At which strain along [100] under uniaxial stress does the volume per atom of Si3Ge (C2/m) come to 20.962 Å³, within 0.020 Å³? I answered this with calculations using PBE in VASP. Only -1.5, -0.75, 0, +0.75 and +1.5 % can be used as settings.

I started at 0 %, which gives 21.160 Å³. I found the value to be too high. As stretching a crystal usually gives it more volume, the next setting to try was -0.75 %, and it gave 21.056 Å³. A straight line through the last two runs reaches the target at about -1.43 %. The nearest available setting is -1.5 %, which gives 20.953 Å³. The value is within the tolerance, so the search was complete after three runs.

The following table gives the complete sequence of runs described above.

| strain (%) | volume per atom (Å³) |
|---|---|
| 0 | 21.160 |
| -0.75 | 21.056 |
| -1.5 | 20.953 |